We searched among 13 crystals of space group Pmn2_1 for one with a maximum zone-centre phonon frequency without LO shift of 465 cm⁻¹, within 10 cm⁻¹, calculating the maximum zone-centre phonon frequency without LO shift with PBE in VASP 6.6.1 for one candidate at a time.

The known values of the mean atomic mass for the candidates are collected in the following table.

```
candidate,mean atomic mass (u)
ZrTiPt2Si2,97.57
ZnCdSe2,83.93
Li3BiO4,36.72
Al2PCl,30.10
In2PCl,74.02
MgZnO2,30.42
PdPtSi2,89.42
CdZnS2,60.48
OsAsP,98.71
Li3VO4,16.97
Ga2PCl,51.47
FeSbAs,84.18
Al2SeS,41.25
```

Earlier results for crystals of space group Pmn2_1 link a higher mean atomic mass to a lower maximum zone-centre phonon frequency without LO shift in most cases, and this tendency served as a guide in choosing among them.

1. The search started with MgZnO2, whose maximum zone-centre phonon frequency without LO shift comes out as 532 cm⁻¹.
2. The value exceeds the target, and we therefore selected Al2SeS, whose mean atomic mass of 41.25 u is higher. Its calculation gives 458 cm⁻¹.

The crystal thus meets the target of 465 cm⁻¹ within the tolerance and is the one the search was aimed at.